Biaxial strain in the (110) plane as a control on the volume per atom of Li2O (antifluorite)

Using r2SCAN in the unnamed code, we look for the biaxial strain in the (110) plane that brings the volume per atom of Li2O (antifluorite) to 7.97 Å³, within 0.02 Å³. Runs are available at 0, +0.8, +1.6 and +2.4 % and at no other setting, so the answer must be one of these.

Our first setting is +1.6 %. It gives 8.17 Å³. The last value is too high, and stretching a crystal usually gives it more volume. So we step to +0.8 %, where the calculation returns 8.07 Å³. If we draw a straight line through the last two results, it hits the target near 0.00 %. At 0 %, the nearest setting, we obtain 7.97 Å³. That value lies close enough to the target, 7.97 Å³, and we stop after three runs.